We want the strain along [100] under uniaxial stress at which the volume per atom of LaCeSb2Te2 (P4mm) comes to 30.478 Å³, give or take 0.008 Å³, and we are finding it with PET-OMat-S in UPET. Runs are only possible at -1.5, -1, -0.5 and 0 %.

First up is the run at −1.5 %, which gives 30.422 Å³.

So far the result is too low. Since stretching a crystal usually gives it more volume, we moved to −1 % next, and that gave 30.480 Å³. This is close enough to the target of 30.478 Å³, and we stop after two runs.